Which of 10 crystals that contain aluminium has a volume per atom of 15.90 Å³, within 0.40 Å³? The volume per atom is calculated one candidate at a time with PET-MAD-S 1.6 in UPET 0.3.1. The table below gives the known mean atomic mass for each candidate.

```
candidate    structure  mean atomic mass (u)
AlInCdTe2S2         C2                  81.9
BaAlSiH           P3m1                  48.4
Al2Cu           P4/mmm                  39.2
AlGa3PN3          P3m1                  38.6
Al2GaSbAs2        P3m1                  65.9
Al2Ga2SbAs3        R3m                  67.5
Al2Ga4P3N3          Pm                  39.0
AlIn3AsP3         P3m1                  67.4
Al3Ga4As4N3        R3m                  50.1
AlTl4AgH8         Cmmm                  68.6
```

Earlier data on crystals that contain aluminium show a trend. A higher mean atomic mass mostly comes with a larger volume per atom. First candidate: AlGa3PN3. Result: 13.15 Å³. Too low. Next is Al3Ga4As4N3, whose mean atomic mass is higher at 50.1 u. The result is 17.36 Å³. Drawing a straight line through the last two results gives a mean atomic mass near 46.1 u. Next is BaAlSiH, with 48.4 u. It gives 21.15 Å³. BaAlSiH did not follow the expected trend. Its result moved away from the target, so the mean atomic mass does not explain everything. The search continues. To bring the value down, a crystal with a lower mean atomic mass is chosen. This is Al2Ga4P3N3 (39.0 u), which gives 15.22 Å³. The linear estimate for the mean atomic mass is about 40.1 u. Al2Cu comes closest among the remaining candidates, at 39.2 u. Result: 15.85 Å³. This meets the target of 15.90 Å³. The search ends here.